# Matching a wanted change in volume per atom among silicon-doped crystals that contain germanium

Can one of 10 silicon-doped crystals that contain germanium reach a change in volume per atom of -0.649 %? A match within 0.040 % counts. We test candidates one after another with PET-OMat-S, run in UPET.

Earlier calculations give the distance to the site's neighbours of each candidate. The table lists them.

```
candidate   crystal structure                                                               defect  mean distance to neighbours (Å)
In2Ge2O7                Fd-3m                                           Si-doped, cell of 44 atoms                             1.82
ZnCu2GeS4                 I-4                                           Si-doped, cell of 32 atoms                             2.17
CaGe2O5                  Pbam                                           Si-doped, cell of 32 atoms                             1.77
Fe3Ge                   Fm-3m                                           Si-doped, cell of 32 atoms                             2.42
Mn6Ni16Ge7              Fm-3m                                           Si-doped, cell of 29 atoms                             2.28
Zn2AuPtGe2                R3m                                           Si-doped, cell of 24 atoms                             2.83
Sc4Ge3                  I-43d                                           Si-doped, cell of 28 atoms                             2.85
CaPd2Ge2               I4/mmm  Si-doped, −1.5% biaxial strain in the (001) plane, cell of 25 atoms                             2.44
CdGeO3                   R-3c                                           Si-doped, cell of 40 atoms                             1.85
MgGeN2                   P3m1                                           Si-doped, cell of 36 atoms                             1.67
```

For silicon-doped crystals that contain germanium, earlier results point one way. When the distance to the site's neighbours is larger, the change in volume per atom is mostly larger too. That helps decide which candidate to try. For Si-doped ZnCu2GeS4, the first candidate, the change in volume per atom is -0.906 %. Too low. Si-doped Fe3Ge has a larger distance to the site's neighbours, namely 2.42 Å, so it comes next. It gives -0.729 %. A linear estimate puts the ideal distance to the site's neighbours at about 2.53 Å. Among those left, Si-doped CaPd2Ge2 is nearest with 2.44 Å. It gives -0.635 %. This is the crystal the search was looking for.